Matching a target density of states near the Fermi level among crystals of space group P3m1

Which of 10 crystals of space group P3m1 has a density of states near the Fermi level of 0.76 states/eV per atom, within 0.02 states/eV per atom? The density of states near the Fermi level is calculated for one candidate at a time with PBEsol in SIESTA. Before these calculations, all crystal structures had been relaxed with PBE+D3(BJ). The mean atomic mass of each candidate is already known:

```
candidate  mean atomic mass (u)
VSn2Se2S4                 63.84
NbWTe2S2                  99.34
ReMoSe2S2                 84.04
VSnTe4                   113.34
TaSnTe4                  135.01
NbSnTe4                  120.34
ZrHfVSe6                  88.28
V2Se3S                    61.81
ZrHfVTe6                 120.70
TiSnTe4                  112.83
```

Among crystals of space group P3m1, those with a higher mean atomic mass mostly have a higher density of states near the Fermi level. Earlier results show this. The search uses it.

1. First comes ReMoSe2S2, with a density of states near the Fermi level of 0.49 states/eV per atom.
2. That is too low. The next candidate has a higher mean atomic mass. It is NbSnTe4, at 120.34 u, and it gives 0.83 states/eV per atom.
3. A straight line through the last two results reaches the target at a mean atomic mass near 112.87 u. The closest candidate still left is TiSnTe4 (112.83 u), which gives 0.55 states/eV per atom.
4. Since this falls short of the target, the search moves to a higher mean atomic mass. VSnTe4 has 113.34 u and gives 0.74 states/eV per atom.

This is the crystal that was sought. The search ends.